This section determines, by PBE calculations in GPAW 26.7.0, the biaxial strain in the (001) plane for which the maximum zone-centre phonon frequency without LO shift of TiAl6W (P4/mmm) is 386 cm⁻¹, within 2 cm⁻¹. Runs are restricted to the settings -2.4, -1.6, -0.8 and 0 %.

At 0 %, the first run yields 364 cm⁻¹.

The value from the first run was too low, and that run already used an extreme setting. So the search can only go one way. −0.8 % comes next and gives 375 cm⁻¹.

A straight line through the last two runs reaches the target at about −1.60 %. The nearest available setting, −1.6 %, gives 387 cm⁻¹.

This result lies within the tolerance, and the search ended.

The runs described above are listed in the following table in the order in which they were carried out.

```
strain (%)  max. phonon at Γ, no LO shift (cm⁻¹)
0                                            364
−0.8                                         375
−1.6                                         387
```